Tuning the ionisation energy of Sb2S3 (single layer) by varying the biaxial strain in its plane

For Sb2S3 (single layer), the biaxial strain in its plane was varied to bring the ionisation energy to 5.46 eV, within 0.01 eV. Each run was a PBEsol calculation in VASP 6.6.1. Runs were possible only at the settings 0, +0.75, +1.5 and +2.25 %, so the calculations were limited to these values.

The first run, at 0 %, gave 5.37 eV. The value from the first run was too low, and that run had been made at one end of the range of settings. This left only settings on one side, and of these +1.5 % was run next, giving 5.43 eV. A straight line through the last two runs reached the target at about +2.25 %. The nearest available setting was +2.25 %, which gave 5.46 eV. This result was close enough to the target of 5.46 eV, and the search was stopped after three runs.